## The strain along [1-100] under uniaxial stress that gives CaClF (P6_3/mmc) a chosen volume per atom

For CaClF (P6_3/mmc), the aim is to locate the strain along [1-100] under uniaxial stress at which the volume per atom equals 17.68 Å³ within 0.01 Å³. The runs below were done with PET-OMAD-S in UPET. For this question the available runs cover -0.75, 0, +0.75 and +1.5 % only.

The opening run is made at 0 % and comes out at 17.71 Å³. So far the result is too high. It is known that stretching a crystal usually gives it more volume, so -0.75 % is the natural next step, and it gives 17.68 Å³. With this the result falls inside the tolerance, so no further runs are needed.